The aim is a longitudinal speed of sound of 6.09 km/s (tolerance 0.04 km/s) for Si3Ge5 (P-43m), to be reached by adjusting the share of Si replaced by C. All runs are carried out with GPAW at the PBE level. The available settings are restricted to 0, 33.3, 66.7 and 100 %.

The initial run is carried out at 33.3 % and gives 5.87 km/s. The value is below the target, and the direction of change is not yet known, so 100 % is tried next. It gives 6.68 km/s.

From a straight line through the two latest points, the target is expected at about 51 %. A run at 66.7 %, the nearest possible setting, gives 6.10 km/s. Agreement with the target within the tolerance is reached, and the search is closed, three runs having been made.